BaMnSbF (P4/nmm): setting the volume per atom by pressure

Goal: find the pressure at which the volume per atom of BaMnSbF (P4/nmm) reaches 22.93 Å³, within 0.10 Å³. Calculations with PBEsol in VASP 6.6.1 are used to answer this. Runs can be done at 0, 1.5, 3 and 4.5 GPa only.

The search starts at 4.5 GPa, which gives 21.04 Å³. Current result is too low, and pressure lowers the volume per atom. That points to 1.5 GPa, which comes out at 22.23 Å³. A straight line through the last two runs reaches the target near -0.3 GPa. The nearest available setting is 0 GPa, which gives 22.97 Å³. This meets the tolerance. Search finished.